### The pressure at which NaCl (rock salt) attains a prescribed minimum direct gap

The target is a minimum direct gap of 5.71 eV for NaCl (rock salt), with a tolerance of 0.02 eV. The pressure is varied between runs, each calculated with PBE in FLEUR. All calculations use structures relaxed beforehand with r2SCAN. At settings other than 0, 1, 2, 3 and 4 GPa, no runs could be done.

Starting at 0 GPa, one obtains 5.22 eV. The value from the first run is too low, and that run used the extreme setting. Accordingly, the search continues on the one remaining side with 2 GPa, which gives 5.49 eV. A linear estimate from the last two results places the target near 3.6 GPa. The run is made at 4 GPa, the closest available setting, and yields 5.70 eV. With this value the tolerance is met, and the search is complete.